**Picking a crystal from crystals that contain magnesium to match a set band gap**

Problem: which of 11 crystals that contain magnesium has a band gap of 3.925 eV, within 0.100 eV? I calculate the band gap with PBEsol+U in Quantum ESPRESSO, one candidate at a time. I did not relax the structures again, as this had been done beforehand with PBEsol. The table lists the mean atomic mass, which I already have for all candidates.

| candidate | structure | mean atomic mass (u) |
|---|---|---|
| Mg2TiSnO6 | R3 | 31 |
| MgZnO2 | P3m1 | 30 |
| MgZn2CdO4 | Ima2 | 41 |
| Mg4SiGeO8 | F-43m | 23 |
| MgZn2CdO4 | P3m1 | 41 |
| MgAlInO4 | R3m | 33 |
| MgSnO3 | R-3 | 38 |
| MgTiO3 | R3m | 24 |
| Mg4SiSnO8 | F-43m | 27 |
| Mg4TiSiO8 | F-43m | 22 |
| Mg4SiPbO8 | F-43m | 33 |

Among crystals that contain magnesium, a higher mean atomic mass has mostly gone with a smaller band gap in earlier results, and this guides my choice.

The first candidate is MgZn2CdO4 (Ima2). Its band gap is 1.009 eV. To bring the value up I need a lower mean atomic mass, so I calculate MgTiO3 (24 u) and find 2.231 eV. The value is too low, so the next candidate is Mg4TiSiO8, with a lower mean atomic mass of 22 u. It yields 4.872 eV. A straight line through the last two results puts the target at a mean atomic mass of about 23 u. Of the crystals left, Mg4SiGeO8 comes nearest (23 u), and it gives 3.911 eV. That matches the target of 3.925 eV within the tolerance, so I stop here.